**Determination of the strain along [100] under uniaxial stress at which TiSi2 (Fddd) attains a specified mean nearest-neighbour distance**

Calculations with LDA in SIESTA are used to establish the strain along [100] under uniaxial stress that gives TiSi2 (Fddd) a mean nearest-neighbour distance of 2.5045 Å, to within 0.0006 Å. Only the settings -2.4, -1.2, 0, +1.2 and +2.4 % can be used for runs.

The initial run is carried out at 0 % and gives 2.5095 Å. The current value being too high, the next setting is taken on the side indicated by the fact that stretching a crystal usually moves its atoms apart. At −1.2 %, 2.5065 Å is found. From a straight line through the two latest points, the target is expected at about −2.0 %. A run at −2.4 %, the nearest possible setting, gives 2.5042 Å. Agreement with the target within the tolerance is reached, and the search is closed, three runs having been made.